# Setting the effective hole mass of WMoSe3S (P3m1) by adjusting the strain along [0001] under uniaxial stress

Using rev-vdW-DF2 as run in VASP, calculations are performed for WMoSe3S (P3m1) at several values of the strain along [0001] under uniaxial stress until its effective hole mass lies within 0.01 mₑ of 0.77 mₑ. Runs can be carried out only at -3, -1.5, 0, +1.5 and +3 %, so the answer has to be found among these settings.

The initial run is made at 0 % and gives 0.91 mₑ. With the value above the target and only one run available, it is not clear in which direction to proceed, so the setting is tried at +3 % as well. This gives 1.02 mₑ. A straight line through the last two results reaches the target at about -3.8 %. The nearest available setting is -3 %, which gives 0.77 mₑ. The value now agrees with the target of 0.77 mₑ within the tolerance, and the search is complete after three runs.